Screening crystals of space group P-43m for a chosen mean nearest-neighbour distance

The target is a mean nearest-neighbour distance of 1.891 Å, within 0.040 Å. The candidates are 13 crystals of space group P-43m. Each run uses r2SCAN in the unnamed code on one candidate. The mean atomic mass is known for all candidates. The table lists it.

| candidate | mean atomic mass (u) |
|---|---|
| Be4SO3 | 14.5 |
| Y4P2Te3 | 88.9 |
| FeCu3S4 | 46.8 |
| HgPb3Se4 | 142.3 |
| Hf4PdPt3Ge4 | 141.3 |
| In7Au4Pd | 141.5 |
| NbAu3Se4 | 125.0 |
| BeCu3S4 | 41.0 |
| Sc4Pd3PtSb4 | 98.4 |
| MgBe7C4 | 11.3 |
| Mg3ZnTe4 | 81.1 |
| Hf3GeO8 | 61.3 |
| Si7Ge | 33.7 |

Within crystals of space group P-43m, the mean nearest-neighbour distance is mostly larger where the mean atomic mass is higher. This rule from earlier results directs the search. The first candidate is HgPb3Se4. Its mean nearest-neighbour distance comes out as 2.804 Å. This result is too high. A crystal with a lower mean atomic mass is therefore next. This is BeCu3S4, with a mean atomic mass of 41.0 u. It gives 2.147 Å. The result is too high. So the search turns to a lower mean atomic mass. The choice is MgBe7C4, at 11.3 u. Its result is 1.917 Å. This is within the tolerance. This crystal is the one sought.